### Which biaxial strain in the (001) plane gives Zn3HgS4 (P-4m2) the maximum zone-centre phonon frequency without LO shift we want?

Using PBEsol in the unnamed plane-wave code, I look for the biaxial strain in the (001) plane at which the maximum zone-centre phonon frequency without LO shift of Zn3HgS4 (P-4m2) equals 332.74 cm⁻¹, within 1.00 cm⁻¹. You can choose among -2.4, -1.2, 0, +1.2 and +2.4 %, since these are the settings at which runs can be done.

My first run, at 0 %, gives 319.78 cm⁻¹.

Too low, but from one point I do not know which way to move. A second run at -2.4 % gives 333.30 cm⁻¹.

This meets the target of 332.74 cm⁻¹ within the tolerance, and the search stops.

By interpolation between runs, the setting for exactly 332.74 cm⁻¹ is about -2.30 %.